Calculations with PBE in VASP 6.6.1, made for one candidate at a time, are to find which of 14 crystals that contain vanadium has a volume per atom of 24.6 Å³, within 0.5 Å³.

The candidates and their known mean atomic masses are as follows.

| candidate | structure | mean atomic mass (u) |
|---|---|---|
| TaVO4 | Cmc2_1 | 49.31 |
| Er9V4B | Cmcm | 122.85 |
| HfTi2VO8 | P422 | 37.76 |
| V4Co7Ge6 | Im-3m | 61.89 |
| K2TaVO6 | Fm-3m | 40.61 |
| DyVB4 | Pbam | 42.78 |
| Ti2NbVS8 | Pmmm | 41.34 |
| Pr2VB2 | P4_2/mnm | 70.88 |
| DyV6P6 | P6/mmm | 50.31 |
| Ti2V2Co5Ru3 | P6_3/mmc | 66.29 |
| MgV2O6 | C2/m | 24.69 |
| V11CrB8 | P2/m | 34.94 |
| SmV3Ni2 | P6/mmm | 70.10 |
| BaV2PbSe6 | P-6m2 | 92.02 |

Earlier results for crystals that contain vanadium show that those with a higher mean atomic mass mostly have a larger volume per atom. This relation guides the choice among the candidates.

The search starts with MgV2O6, which gives 13.7 Å³. To raise the value, a crystal with a higher mean atomic mass is needed. Pr2VB2, with 70.88 u, gives 19.6 Å³. Since the value is too low, BaV2PbSe6 is chosen next for its higher mean atomic mass of 92.02 u. It yields 24.7 Å³. This crystal is therefore the one sought, and the search ends.